The task is to find the pressure at which SiGeO4 (Cmmm) has a density of 5.14 g/cm³, within 0.01 g/cm³. For this, calculations are made with rigid-ion Morse in LAMMPS 22 Jul 2025. Runs are restricted to a fixed set of settings, namely 0, 2, 4, 6 and 8 GPa.

A value of 5.21 g/cm³ is found in the first run, which is made at 4 GPa. A value that is too high has been obtained. As pressure raises the density, the next run is made at 2 GPa. This run yields 5.18 g/cm³.

If a straight line is drawn through the last two results, the target is reached at about -0.7 GPa. The run is made at the nearest available setting, 0 GPa, and gives 5.14 g/cm³. This is within the tolerance, so the search is complete.

For reference, every run made so far is given below, in order.

| pressure (GPa) | density (g/cm³) |
|---|---|
| 4 | 5.21 |
| 2 | 5.18 |
| 0 | 5.14 |